At which number of layers does WS2 (P6_3/mmc) have a band gap of 2.04 eV, within 0.04 eV? To be answered by r2SCAN+rVV10 calculations in VASP. Crystal structures were relaxed with rev-vdW-DF2 before these calculations. Runs are available only at 1, 2, 3 and 4 layers.

First run at 4 layers gives 1.25 eV. Result of the first run is below the target. That run already sat at the limit of the range, so the search can only move one way. 3 layers gives 1.34 eV.

Right direction, not far enough. Next at 1 layer: 2.02 eV. The result is close enough to 2.04 eV. Search ends.

For reference, the runs in the order performed:

| layers | band gap (eV) |
|---|---|
| 4 | 1.25 |
| 3 | 1.34 |
| 1 | 2.02 |